Which of 11 crystals that contain cadmium has a Debye temperature of 198.08 K, within 3.00 K? To answer this, the Debye temperature is computed with LDA, using SIESTA, for one candidate at a time. From earlier calculations, the mean nearest-neighbour distance is known for every candidate. The values are shown below.

| candidate | structure | mean nearest-neighbour distance (Å) |
|---|---|---|
| ZnCd3Se4 | P-43m | 2.510 |
| ZnCd2Hg2Se5 | Imm2 | 2.571 |
| CdHgSeS | P3m1 | 2.547 |
| MgCd2HgTe4 | I-4 | 2.777 |
| HgCdSe2 | P4/mmm | 2.811 |
| HgCdTe2 | P4/mmm | 2.982 |
| CdS | wurtzite | 2.486 |
| Cs2CdPbI6 | Fm-3m | 3.178 |
| Cd5Se4S | R3m | 2.577 |
| ZnCd3Se4 | Cm | 2.524 |
| ZnCd3S4 | P-43m | 2.374 |

Among crystals that contain cadmium, a larger mean nearest-neighbour distance has mostly gone with a lower Debye temperature in earlier results, and the search makes use of this.

For the first candidate, CdHgSeS, the calculated Debye temperature is 149.46 K. The result lies below the target, so the search turns to ZnCd3S4, whose mean nearest-neighbour distance of 2.374 Å is smaller. Its calculated value is 247.10 K. A straight line fitted to the previous two results reaches the target at a mean nearest-neighbour distance of about 2.461 Å. Of those not yet calculated, CdS (2.486 Å) comes nearest and yields 216.81 K. The value exceeds the target. The next choice is ZnCd3Se4 (Cm), which has a larger mean nearest-neighbour distance of 2.524 Å, and the calculation gives 196.39 K. This is close enough to the target of 198.08 K, and the search among the crystals ends here.